We search 8 crystals that contain gold for a mean nearest-neighbour distance of 2.73 Å, within 0.01 Å. One candidate is calculated at a time, with rev-vdW-DF2 in VASP.

Candidates and their known mean atomic mass:

```
candidate      structure  mean atomic mass (u)
InAu2           P6_3/mmc                169.59
Lu2Au2GeSn          P3m1                155.87
InAuIN               R3m                113.17
AuBiCl4             Cmmm                 91.29
InAuPd      half-Heusler                139.40
CoAuSb4             C2/m                123.82
AgAuReCl6             R3                 78.19
Au5Sn                R32                183.93
```

For crystals that contain gold, earlier results link the two properties. Those with a higher mean atomic mass mostly have a larger mean nearest-neighbour distance. The next candidate is chosen on this basis.

First we calculate AuBiCl4. The mean nearest-neighbour distance is 2.68 Å. Too low. We pick a candidate with a higher mean atomic mass, InAuIN (113.17 u). The result is 2.53 Å. The result for InAuIN does not follow the rule of thumb. So mean atomic mass does not explain everything. The search continues. To bring the value up, the search moves to a higher mean atomic mass. With 155.87 u, Lu2Au2GeSn is chosen, and it gives 2.79 Å. A linear estimate from the last two results gives a mean atomic mass of about 146.02 u. The closest remaining candidate is InAuPd, at 139.40 u. The result is 2.73 Å. The search is complete. This is the crystal it was looking for.